### Biaxial strain in the (110) plane needed for a chosen volume per atom in BaZrO3 (cubic perovskite)

I want the biaxial strain in the (110) plane at which the volume per atom of BaZrO3 (cubic perovskite) reaches 15.431 Å³, within 0.020 Å³. I calculate it with PW91 in Quantum ESPRESSO 7.5. I have no settings other than 0, +0.8, +1.6 and +2.4 % to work with.

At 0 % the result is 15.111 Å³. The value so far is too low. Since stretching a crystal usually gives it more volume, I moved to +0.8 %, which gave 15.272 Å³.

A straight line through the last two runs reaches the target at about +1.59 %. The nearest setting available is +1.6 %, which gives 15.434 Å³. That meets the target of 15.431 Å³, and I end the search.

I collect all runs in the table below, earliest first.

```
strain (%)  volume per atom (Å³)
0                         15.111
0.8                       15.272
1.6                       15.434
```